# Selecting crystals of three elements by their formation energy

We sought the crystal among 10 crystals of three elements whose formation energy is -2.24 eV/atom, within 0.08 eV/atom. The formation energy was calculated for one candidate at a time with PBEsol in SIESTA 5.4.2.

For all candidates, the mean atomic mass is known in advance, as listed below.

```
candidate,structure,mean atomic mass (u)
Ba2Hf7Se16,R-3,111.51
ScAlO3,I4/mcm,23.99
TaNb5N6,Pmm2,60.79
Ge4SnTe5,Cm,104.72
Li9BiSb2,Immm,42.91
CaTiN2,I-42d,28.99
Y2Sc3N5,C2/m,38.27
TiAl2Pt,Pmn2_1,74.23
Na3InF6,Fm-3m,29.78
ZrVC2,P4/mmm,41.55
```

For crystals of three elements, earlier results indicate that the formation energy is mostly higher where the mean atomic mass is higher. The choice of candidates follows this trend. ZrVC2 was calculated first and gave a formation energy of -0.55 eV/atom. Since the value was above the target, we chose a crystal with a lower mean atomic mass. The choice was ScAlO3, at 23.99 u, which gave -3.28 eV/atom. A linear estimate based on the last two results points to a mean atomic mass of about 30.68 u. The next candidate was therefore Na3InF6, at 29.78 u, which gave -2.66 eV/atom. The last two results define a straight line that reaches the target at a mean atomic mass of about 33.70 u. The nearest remaining candidate, Y2Sc3N5 with 38.27 u, gave -2.18 eV/atom. It is therefore the crystal that was looked for. The search required four runs.